### Which of the crystals of three elements has the wanted minimum direct gap

The target is a minimum direct gap of 2.22 eV, within 0.10 eV. There are 15 crystals of three elements to choose from. Candidates are calculated one by one, using HSE06 in the unnamed code. The structures came from an earlier relaxation. That relaxation used r2SCAN.

For each candidate, the mean atomic mass is known in advance. It is shown below.

| candidate | mean atomic mass (u) |
|---|---|
| YCuS2 (Pnma) | 54.14 |
| TaAgO3 (cubic perovskite) | 67.36 |
| SiGeSn (C2/m) | 73.14 |
| SrCuAs (P6_3/mmc) | 75.36 |
| YBiO4 (C2/c) | 60.31 |
| NaAlS2 (I-42d) | 28.52 |
| TiWO5 (I4mm) | 44.53 |
| FeAsSe (P2_1/c) | 69.91 |
| Cd4PbS5 (C2/m) | 81.71 |
| CrPb2O5 (C2/m) | 68.30 |
| TiRu2Si (Heusler) | 69.52 |
| PtSnSe4 (Imma) | 104.95 |
| AlBiO3 (I4/mcm) | 56.79 |
| GaIn6As7 (R3m) | 91.65 |
| SrBi2O6 (P-31m) | 66.84 |

Earlier results cover crystals of three elements. In them, the minimum direct gap is mostly smaller where the mean atomic mass is higher. This helps decide which candidate to try.

1. SrCuAs is calculated first. The result is 0.89 eV.
2. The value is too low. The next crystal, YCuS2, has a lower mean atomic mass: 54.14 u. It gives 2.26 eV.

This crystal meets the target of 2.22 eV. The search is complete.